### Selection of a crystal by band gap from films that contain scandium

The aim was to find which of 11 films that contain scandium had a band gap of 1.1 eV, within 0.1 eV. The band gap was calculated for one candidate at a time with PBEsol in VASP 6.6.1.

For reference, the candidates' mean nearest-neighbour distances from earlier calculations were as follows.

```
candidate          crystal structure                    film  mean nearest-neighbour distance (Å)
Sc2CS(11-20)                    P3m1                   5.6 Å                                 2.15
ScNbSi2(100)                  Pmn2_1                   7.3 Å                                 2.50
ScTaO4(010)                      P-1                  10.2 Å                                 1.97
Y2Sc4Ga3N9(10-10)                  –   8 Å, Y at the surface                                 2.02
Sc2InN3(001)                    Immm                   9.6 Å                                 2.14
Sc2TiSiO7(010)                    Cm                  13.0 Å                                 1.78
Sc3InN4(010)                    C2/m                   8.0 Å                                 2.14
Sc2InNiPd(100)                     –  7 Å, Pd at the surface                                 2.61
YSc4N5(100)                     I4/m                  14.4 Å                                 2.16
ScIn2Cu3O6(010)                 C2/m                   9.8 Å                                 1.89
ScGaN2(11-20)                   R-3m                   4.7 Å                                 2.03
```

Earlier results for films that contain scandium showed that those with a larger mean nearest-neighbour distance mostly had a smaller band gap. This trend guided the choice of candidates.

First, Sc2InNiPd(100) was calculated. Its band gap came out as 0.0 eV. Since the value fell short of the target, ScNbSi2(100) was chosen for its smaller mean nearest-neighbour distance of 2.50 Å. Its result was 0.0 eV. Too low. A smaller mean nearest-neighbour distance was sought, and Sc2CS(11-20), at 2.15 Å, gave 1.1 eV. This was the crystal sought, and the search for 1.1 eV ended after three runs.